The aim is to find the share of B replaced by Al at which B2AsP (P-4m2) has a mean nearest-neighbour distance of 2.27 Å, within 0.05 Å. Method: PBEsol in Quantum ESPRESSO 7.5. Calculations can be done at 0, 25, 75 and 100 % and at no other setting.

A run at 0 % yields 2.00 Å. Starting at the extreme setting left a value that is too low. Every remaining setting lies on one side. The next run uses 75 % and gives 2.17 Å. The last step went the right way but not far enough. At 100 %, further on, the result is 2.40 Å. No available setting reaches 2.27 Å within the tolerance. The results for 75 % and 100 %, which are neighbours, enclose it. Of these, 75 % is closer, giving 2.17 Å. Drawing a straight line between them, the target is met near 86 %.